We want to find the strain along [001] under uniaxial stress at which the density of Si4Ge5Sn (Cm) reaches 4.415 g/cm³, within 0.004 g/cm³. To answer this, we run PBEsol calculations in VASP 6.6.1. We are restricted here to a fixed set of settings, namely -3, -2, -1 and 0 %.

Our starting point is 0 %. There the result is 4.388 g/cm³. We know that stretching a crystal usually lowers its density. With the current value too low, this points to -1 % as the next setting, and the run there gives 4.418 g/cm³. With this, the target of 4.415 g/cm³ is met within the tolerance, and we stop.